A crystal with a chosen elastic constant C12 among crystals that contain cadmium

I looked for a crystal with an elastic constant C12 of 20.74 GPa, within 3.00 GPa, among 12 crystals that contain cadmium, working through them one at a time with PET-OMat-S in UPET. Each candidate's volume per atom was already available from earlier calculations, and the table below lists them.

| candidate | structure | volume per atom (Å³) |
|---|---|---|
| MgCd5Te3Se3 | P3m1 | 32.6 |
| BeCdHgSe3 | P3m1 | 25.7 |
| K4CdP2 | R-3m | 36.8 |
| V2CdC2 | P4mm | 15.1 |
| Cd2HgTe2Se | I-4m2 | 34.3 |
| Cd2Ni6HgPb3 | P-6m2 | 18.2 |
| CdHg4S5 | P3m1 | 26.8 |
| MgCdSn2P4 | I-4 | 25.9 |
| Zn2CdS3 | P6_3mc | 22.1 |
| Mn2CdSnO6 | P-3m1 | 12.5 |
| Mn2CdSi | P4/mmm | 14.0 |
| ZnCd2Te3 | I-4m2 | 34.0 |

For crystals that contain cadmium, earlier results show the volume per atom and elastic constant C12 mostly move in opposite directions: where the volume per atom is larger, the elastic constant C12 is mostly lower. That guided the choice. For BeCdHgSe3, the first one I calculated, the result was 34.92 GPa. Since the result was above the target, I moved to CdHg4S5, with a larger volume per atom of 26.8 Å³, and got 42.20 GPa. CdHg4S5 did not behave as the rule of thumb suggested and moved the result away from the target. Evidently the volume per atom is not the whole story, and I kept going. Since the result was above the target, I moved to MgCd5Te3Se3, with a larger volume per atom of 32.6 Å³, and got 31.90 GPa. Being too high, the result pointed to a crystal with a larger volume per atom. That was K4CdP2, at 36.8 Å³, with a result of 8.80 GPa. A linear estimate from the last two results gives a volume per atom of roughly 34.6 Å³, so I took Cd2HgTe2Se, the nearest of those left at 34.3 Å³, and got 19.70 GPa. This is therefore the crystal the search was meant to find, reached after five runs.